### Crystals of three elements: locating a crystal by its elastic constant C44

Among 13 crystals of three elements, I searched for an elastic constant C44 of 93.6 GPa within 4.0 GPa, running PET-OMat-S in UPET for one candidate at a time. Known volumes per atom from earlier calculations, per candidate:

| candidate | structure | volume per atom (Å³) |
|---|---|---|
| Co3Pt2Re3 | P-6m2 | 13.6 |
| PtIr3Si4 | P4mm | 14.3 |
| In4SbAs3 | P-43m | 31.3 |
| Si3Ge2C | P3m1 | 17.7 |
| HfTiC | R3m | 14.8 |
| Li6ZnAg | R-3m | 16.6 |
| ZnSnTe2 | R-3m | 28.0 |
| Fe4Co3Pt | Im-3m | 12.3 |
| In3SbP2 | I-4m2 | 29.6 |
| Cu2SnSb | P-6m2 | 19.5 |
| NbRu2Mo | P4mm | 15.8 |
| FeNi2Pd | P4/mmm | 12.3 |
| AgGaS2 | P3m1 | 19.5 |

Previous results for crystals of three elements say that a larger volume per atom mostly means a lower elastic constant C44, at least within this group. The search relies on that. The first run, for Li6ZnAg, gives 6.9 GPa. That is below target. Next is Fe4Co3Pt, with a smaller volume per atom of 12.3 Å³. Result: 117.1 GPa. A linear estimate through the last two runs gives about 13.2 Å³ in volume per atom. The closest candidate not yet run is Co3Pt2Re3, at 13.6 Å³. It gives 104.3 GPa. Linear estimate from the last two points: volume per atom about 14.7 Å³. Nearest candidate left: HfTiC at 14.8 Å³. Result: 39.5 GPa. A straight line through the last two results puts the target at a volume per atom of about 13.8 Å³. The closest remaining candidate is PtIr3Si4 (14.3 Å³), which gives 90.8 GPa. That is close enough to 93.6 GPa to be within the tolerance, so this crystal is the one sought.